# Crystals that contain indium: a search by maximum zone-centre phonon frequency without LO shift

Task: among 11 crystals that contain indium, find one with a maximum zone-centre phonon frequency without LO shift of 342 cm⁻¹, within 10 cm⁻¹. Each candidate is calculated in turn with r2SCAN in the unnamed plane-wave code.

Earlier calculations provide the volume per atom. The table shows it for each candidate.

| candidate | volume per atom (Å³) |
|---|---|
| Ga3InAs4 (P-43m) | 24.1 |
| Ga2InSb2P (P3m1) | 27.9 |
| NaInS2 (Pna2_1) | 27.0 |
| AlIn4Sb3As2 (R3m) | 31.3 |
| GaIn2Sb2P (I-4m2) | 29.8 |
| In5As3P2 (R3m) | 27.4 |
| InGaZnO4 (R3m) | 11.6 |
| AlGa2In3P6 (P31m) | 23.0 |
| YIn4N5 (C2/m) | 13.0 |
| Al2GaInSb4 (Pmm2) | 30.6 |
| In2PN (Pmn2_1) | 20.1 |

Earlier results for crystals that contain indium help here. In these, the maximum zone-centre phonon frequency without LO shift is mostly lower when the volume per atom is larger. GaIn2Sb2P is calculated first. Its maximum zone-centre phonon frequency without LO shift is 288 cm⁻¹. Too low. Next is NaInS2, whose volume per atom is smaller (27.0 Å³). The result is 346 cm⁻¹. This meets the target. NaInS2 has 346 cm⁻¹.